Target: a strain normal to the plane of 0.175 % for SiC (R3m), within 0.030 %. Setting varied: biaxial strain in the (0001) plane. Method: PBEsol in VASP. For this question, the choice is limited to -1.5, -0.75, +0.75 and +1.5 %, since those are the only settings at which runs are possible.

A first calculation at -1.5 % returns 0.328 %. The current value is too high, and a crystal that is stretched in a plane usually gets thinner across it. This points to +0.75 % as the next setting. The run gives -0.156 %. Fitting a straight line to the last two runs gives about -0.79 %. The nearest available setting, -0.75 %, yields 0.161 %. This is acceptably close to the target of 0.175 %, so the search is complete.